I want the share of P replaced by N at which Ga2AsP (P3m1) has a density of 5.1 g/cm³, to within 0.1 g/cm³. To find it, I run r2SCAN calculations in the unnamed code. For the calculations, I am limited to 0, 33.3, 66.7 and 100 %.

A first run at 66.7 % yields 5.4 g/cm³. Since the result is too high and a single run shows no direction, I add a run at 0 %. It yields 4.7 g/cm³.

I draw a straight line through the last two results. It meets the target near 38 %, so I run at 33.3 %, the closest setting, and get 5.1 g/cm³. The result lies within the tolerance, and I end the search.